# Which of the crystals of space group Pmm2 meets the minimum optical phonon frequency requirement

We calculate the minimum optical phonon frequency of 15 crystals of space group Pmm2 one by one with PBE in GPAW until one lands within 4.0 cm⁻¹ of 61.1 cm⁻¹.

For each candidate, the volume per atom is known from earlier calculations and appears in the following table.

```
candidate  volume per atom (Å³)
Ca2TiSnO6                  13.0
AlGaBiP                    26.6
GaBSbAs                    21.1
Al4SbAs3                   25.1
MgHgTeSe                   32.0
In4As3P                    28.6
ZnHgTeSe                   29.8
WMoSiC                     13.0
Ge7Pb                      26.1
InBSbAs                    23.5
GeSn2Pb                    34.8
CdHgPCl                    29.4
TaWN2                      10.6
AlBSbAs                    21.1
ZrTiPb2O6                  14.3
```

The choice draws on earlier results for crystals of space group Pmm2: where the volume per atom is larger, the minimum optical phonon frequency is mostly lower.

First, GeSn2Pb yields 31.2 cm⁻¹. That is too low, so the next candidate has a smaller volume per atom: AlGaBiP, at 26.6 Å³. It gives 59.9 cm⁻¹. That value meets the target, which identifies this crystal and ends the search.